To identify a crystal with a maximum zone-centre phonon frequency without LO shift of 333.74 cm⁻¹ (tolerance 10.00 cm⁻¹) among 10 crystals that contain aluminium, r2SCAN+D4 calculations were run in VASP for one candidate at a time.

The table below lists the mean atomic mass, known in advance for each candidate.

```
candidate	structure	mean atomic mass (u)
AlSb	wurtzite	74
GaAlAs2	P-4m2	62
AlB2AsP2	I-4m2	31
AlAs	zinc blende	51
Al2Au	antifluorite	84
GaAlP2	P3m1	40
AlInP2	P3m1	51
AlP	wurtzite	29
GaAlSb2	P-4m2	85
LaAlO3	cubic perovskite	43
```

The choice was guided by earlier results for crystals that contain aluminium, in which a higher mean atomic mass mostly went with a lower maximum zone-centre phonon frequency without LO shift.

The initial candidate, GaAlP2, gave a maximum zone-centre phonon frequency without LO shift of 447.29 cm⁻¹. The value was above the target. A crystal with a higher mean atomic mass, AlAs at 51 u, was calculated next and yielded 363.19 cm⁻¹. The next candidate, GaAlAs2, was chosen for its higher mean atomic mass of 62 u, because the previous value was too high. It gave 378.30 cm⁻¹. With GaAlAs2, the value departed from the target, contrary to the guide. Since the mean atomic mass was evidently not the only influence, more candidates were tried. As the last result was too high, the search moved to a higher mean atomic mass and took AlSb (74 u), giving 328.99 cm⁻¹. With this result, the crystal that was looked for had been found.